**Finding the thickness of a film with (11-20) faces that gives WSiC2 (R3m) a wanted mean nearest-neighbour distance**

At which thickness of a film with (11-20) faces does the mean nearest-neighbour distance of WSiC2 (R3m) reach 1.883 Å, within 0.001 Å? This is answered with PET-OMat-S calculations in UPET 0.3.1. Possible runs are restricted to the settings 4.7, 6.2, 7.8 and 9.3 Å.

Starting at 9.3 Å, the value comes out as 1.898 Å.

Next run: 6.2 Å, which gives 1.883 Å. It was chosen because the first run used a setting at one end of the range and gave too high a value, so all remaining candidates lie on one side.

With this, the target 1.883 Å is met within the tolerance. The search is complete.